The lattice parameter c of NbMoN2 (P-6m2) depends on the pressure. We look for the pressure that gives 11.2236 Å, within 0.0070 Å. For this we run PBEsol calculations in VASP 6.6.1. The runs are limited to 0, 5, 10, 15 and 20 GPa.

We begin with 5 GPa. This gives 11.1846 Å. Our value is too low. It is known that pressure usually shortens the lattice parameters. This points to 0 GPa as the next setting. With 0 GPa, the value is 11.2216 Å. This result matches 11.2236 Å within the tolerance. So the search is complete.